Objective: a mean nearest-neighbour distance of 2.255 Å ± 0.010 Å among 13 crystals that contain hafnium. Method: MACE-MPA-0 in MACE, one candidate per run. Candidates and their known mean atomic masses:

\begin{tabular}{lrr}
\hline
candidate & structure & mean atomic mass (u) \\
\hline
Hf4CN3 & Pmmm & 96.00 \\
Hf2TeN2 & Immm & 102.52 \\
Zr2Hf3CN4 & Immm & 78.60 \\
Hf2TiPb3O9 & P4/mmm & 78.03 \\
HfNbCN & P4/mmm & 74.35 \\
Hf2SnPbO6 & P4/mmm & 77.89 \\
KLaHf2O6 & Pmm2 & 63.10 \\
Zr4HfTiN6 & Pm & 56.27 \\
Hf3NbO8 & P2/m & 63.03 \\
HfHgO3 & R32 & 85.42 \\
ZrHfTiVO8 & Pm & 41.38 \\
HfTiGe2O8 & Cm & 41.63 \\
HfTiO4 & I4\_1/a & 48.39 \\
\hline
\end{tabular}

Earlier results for crystals that contain hafnium show that those with a higher mean atomic mass mostly have a larger mean nearest-neighbour distance. This guides the choice of candidates. Starting with Hf2TeN2, the calculated mean nearest-neighbour distance is 2.280 Å. Since the result is above target, Hf4CN3 is chosen for its lower mean atomic mass of 96.00 u. It gives 2.262 Å. This crystal meets the target, and no further candidates need to be checked.